The aim is to find the strain along [010] under uniaxial stress at which the density of HfO2 (Pnma) reaches 11.885 g/cm³, to within 0.009 g/cm³. Calculations with r2SCAN in the unnamed plane-wave code are used for this. No settings other than -3, -2, -1 and 0 % are available for calculation.

A first run at 0 % yields 11.762 g/cm³. The value so far is too low. Since stretching a crystal usually lowers its density, the next setting is -1 %, which gives 11.823 g/cm³. Drawing a straight line through the last two results gives about -2.0 %, so the next run is at -2 %, the nearest setting. It gives 11.882 g/cm³. That is close enough to 11.885 g/cm³, and the search finishes here.

The table below gives every run, in chronological order.

| strain (%) | density (g/cm³) |
|---|---|
| 0 | 11.762 |
| -1 | 11.823 |
| -2 | 11.882 |